The task is to identify which of 11 films that contain silicon has a work function of 4.87 eV, within 0.05 eV. The work function is calculated with PBE in Quantum ESPRESSO, one candidate at a time.

The mean nearest-neighbour distance of each candidate is known from earlier calculations and is listed below.

\begin{tabular}{lrrr}
\hline
candidate & crystal structure & film & mean nearest-neighbour distance (Å) \\
\hline
TiSi(010) & Cmmm & 12.6 Å & 2.641 \\
Pt2Si3(0001) & P6\_3/mmc & 18.1 Å & 2.458 \\
RuSi(110) & CsCl type & 16.6 Å & 2.498 \\
NiSi(001) & P2\_13 & 9.0 Å & 2.333 \\
CaSi(001) & Cmcm & 3.9 Å & 2.675 \\
Co2NiSi6(100) & Immm & 3.8 Å & 2.298 \\
FeRu2Si(110) & Heusler & 4.2 Å & 2.484 \\
MoSi2C3(010) & Imm2 & 19.3 Å & 1.881 \\
W2MoSi5Ge(010) & Cm & 9.2 Å & 2.541 \\
WMoSi2Ge2(010) & Cmmm & 16.2 Å & 2.602 \\
Ta3Si4Ge2(001) & C2 & 13.3 Å & 2.602 \\
\hline
\end{tabular}

In earlier results for films that contain silicon, the crystals with a larger mean nearest-neighbour distance mostly have a smaller work function. The search makes use of this.

For RuSi(110), the first candidate, the work function comes out as 4.94 eV. Since the result is too high, the search moves to a larger mean nearest-neighbour distance. The candidate WMoSi2Ge2(010), whose mean nearest-neighbour distance is 2.602 Å, gives 4.32 eV. As the result falls short of the target, the next candidate should have a smaller mean nearest-neighbour distance. W2MoSi5Ge(010), at 2.541 Å, is chosen and yields 4.34 eV. The screening stops here without a result. Taken together, the computed values and the selection rule indicate a mean nearest-neighbour distance between 2.498 Å and 2.541 Å for the wanted crystal, and none of the candidates still untried lies in that range. The value closest to the target of 4.87 eV was 4.94 eV, obtained for RuSi(110).